The elastic constant C11 across crystals that contain hydrogen: locating a target value

Sequential PET-OMat-S calculations in UPET 0.3.1 are used to identify, among 15 crystals that contain hydrogen, a crystal with an elastic constant C11 of 268 GPa within 8 GPa.

From earlier calculations, the candidates have the following volumes per atom:

| candidate | volume per atom (Å³) |
|---|---|
| Sr4AlGa3Si4H4 (P3m1) | 19.0 |
| AlH3 (Fd-3m) | 11.7 |
| TiCuPbH6 (F-43m) | 11.1 |
| NbH2 (fluorite) | 8.0 |
| ZnCuH3 (cubic perovskite) | 8.7 |
| KNbH3 (cubic perovskite) | 13.4 |
| CaTiCuH6 (F-43m) | 11.0 |
| Mg3H2Cl4 (I4/mmm) | 22.4 |
| VH2 (fluorite) | 6.2 |
| NbSnH4 (R-3m) | 9.1 |
| LaNdH6 (R-3m) | 10.4 |
| K2MgZnH6 (Fm-3m) | 12.2 |
| LiAu2H6 (P321) | 9.4 |
| Ca2PH (P3m1) | 24.7 |
| ZrNbH4 (R-3m) | 8.6 |

Previous results for crystals that contain hydrogen establish a tendency for the elastic constant C11 to be lower where the volume per atom is larger. The search makes use of this. Initial candidate: Sr4AlGa3Si4H4, with 138 GPa. The value falls short of the target. LiAu2H6, whose volume per atom is smaller at 9.4 Å³, is calculated next. It gives 78 GPa. The rule of thumb fails for LiAu2H6, showing that volume per atom is an incomplete guide. Further candidates are evaluated. Next comes VH2, chosen for its smaller volume per atom of 6.2 Å³ because the last result was too low, and it yields 262 GPa. With this result, the crystal matching the target of 268 GPa is found.